Searching among films with (001) faces for a given electron affinity

The question addressed here is which of 9 films with (001) faces has an electron affinity of 0.933 eV, within 0.100 eV. The electron affinity is calculated with HSE06 in Quantum ESPRESSO for one candidate at a time. Before these calculations were carried out, the crystal structures had been relaxed with a different method, PBE.

For each of the candidates, the band gap is known from previous calculations, as summarised in the table that follows.

| candidate | crystal structure | film | band gap (eV) |
|---|---|---|---|
| KBH4(001) | F-43m | 10.0 Å | 6.89 |
| SrS(001) | rock salt | 12.1 Å | 3.55 |
| AlPO4(001) | P2_1 | 9.0 Å | 5.38 |
| LuN(001) | rock salt | 14.3 Å | 1.17 |
| ScN(001) | rock salt | 11.3 Å | 1.00 |
| CsAg2Cl3(001) | – | 11 Å, Ag at the surface | 2.58 |
| CaBr2(001) | – | 11 Å, Ca at the surface | 5.23 |
| CsCl(001) | – | 11 Å, Cs at the surface | 5.74 |
| Sr2Ca3Br10(001) | – | 11 Å, Sr at the surface | 5.09 |

Earlier results for films with (001) faces show that those with a larger band gap mostly have a smaller electron affinity, and this trend guides the choice of candidates.

1. Starting with LuN(001), the calculation gives an electron affinity of 2.674 eV.
2. Since this is too high, a crystal with a larger band gap is taken next: SrS(001), with a band gap of 3.55 eV, which gives 1.622 eV.
3. Drawing a straight line through the two most recent results places the target near a band gap of 5.11 eV, so Sr2Ca3Br10(001), the closest of those left at 5.09 eV, is calculated next and yields 1.673 eV.
4. This result for Sr2Ca3Br10(001) departs from the expected trend and moves away from the target, a sign that other factors besides the band gap play a part. The search is therefore continued. With the value too high, the next choice is CsCl(001), which has a larger band gap of 5.74 eV and gives 0.927 eV.

The search concludes with CsCl(001), which reaches 0.927 eV and so meets the target of 0.933 eV after four runs.